# Screening crystals of three elements for a specified mean nearest-neighbour distance

Target: a mean nearest-neighbour distance of 2.881 Å ± 0.030 Å. Candidates: 15 crystals of three elements. Method: PBEsol, VASP 6.6.1, one candidate per run.

Already available for all candidates is the mean atomic mass, tabulated below.

```
candidate         mean atomic mass (u)
Ta3P2C (R32)                     102.8
TiWC2 (Pmm2)                      63.9
Fe6CoMo (P-6m2)                   61.2
Nb3WC2 (Cm)                       81.1
Fe3CoB4 (Pmn2_1)                  33.7
InAuSn2 (P-6m2)                  137.3
In2Ge2O7 (Fd-3m)                  44.3
CoNi2Pt2 (Imm2)                  113.3
InSbS2 (P-6m2)                    75.2
Ca2CoO3 (Immm)                    31.2
Cu8Se3S5 (P3m1)                   56.6
RbNa3F4 (Pm-3m)                   28.8
AlAuO3 (C2/c)                     54.4
LiTeH (Pmc2_1)                    45.2
Ba4Si7Ge (C2)                     68.2
```

The choice is guided by earlier results for crystals of three elements: in most of them, a higher mean atomic mass is accompanied by a larger mean nearest-neighbour distance. The search starts with RbNa3F4, which gives 2.516 Å. Below target. Next: Ba4Si7Ge, higher mean atomic mass (68.2 u). Result: 2.669 Å. Estimate (straight line through the last two results): mean atomic mass about 122.8 u. Nearest remaining: CoNi2Pt2 (113.3 u). Result: 2.451 Å. The outcome for CoNi2Pt2 runs counter to the expected tendency. Clearly more than the mean atomic mass matters here. The search is continued. Since the value lies below the target, InAuSn2 is chosen for its higher mean atomic mass of 137.3 u. Its result is 2.891 Å. The crystal sought has thus been found, and the search is complete.